## The share of Se replaced by S at which GeSnSe4 (single layer) attains a given band gap

The share of Se replaced by S is sought at which GeSnSe4 (single layer) has a band gap of 1.207 eV, within 0.040 eV, using calculations with SCAN in VASP 6.6.1. Structural relaxation had been carried out separately, with PBEsol. Runs could be performed at 0, 25, 62.5, 87.5 and 100 % and at no other settings.

At 87.5 %, the first run yields 1.082 eV. This is too low, and a single run does not show which way to go, so a second run is made at 100 %. It gives 1.231 eV. This falls within the tolerance, which concludes the search.